For MgZn3O4 (Pmm2), we look for the biaxial strain in the (001) plane that gives a minimum optical phonon frequency of 77 cm⁻¹, accepting a deviation of 1 cm⁻¹. The runs are done with LAMMPS 22 Jul 2025 at the rigid-ion Morse level. Keep in mind that calculations are possible at -3, -2, -1 and 0 % and at no other settings.

The first run, at 0 %, gives 97 cm⁻¹. Because the opening run was made at an extreme setting and already gave a value that is too high, the search can only move in one direction. We continue with −2 %, which yields 84 cm⁻¹.

The last two runs, joined by a straight line, point to roughly −3.1 %. At −3 %, the nearest setting available, the result is 77 cm⁻¹. That is close enough to the target, and no further run is needed.